We look for the share of Ga replaced by Cd at which Ga3Pt2 (P-3m1) has a distance to the site's neighbours of 2.609 Å. A result within 0.009 Å of this counts as a match. All runs use SevenNet-0 in SevenNet. Only the following settings are open to us for calculations: 0, 3.7, 5.56 and 11.11 %. Any answer must come from one of these.

As a starting point we choose 3.7 %, and the calculation gives 2.783 Å. We are too high so far. A single run does not show which way to go, so a second run at 5.56 % is needed. It gives 2.784 Å. The last step went the wrong way, so the next run is at 0 %, on the other side. It gives 2.614 Å. We have reached 2.609 Å within the tolerance, and the search ends here.